The pressure that brings BiFeO3 (R3c) to the wanted density

The task is to find the pressure at which BiFeO3 (R3c) has a density of 8.38 g/cm³, within 0.02 g/cm³. I use PET-OMat-S calculations in UPET for it. The available runs cover 0, 1.5, 3, 4.5 and 6 GPa, with nothing in between.

My first run is at 1.5 GPa. It gives 8.16 g/cm³. So far the value comes out too low. I choose 4.5 GPa next because pressure raises the density, and it gives 8.37 g/cm³. The run at 4.5 GPa gives 8.37 g/cm³, close enough to 8.38 g/cm³. I need two runs to get there.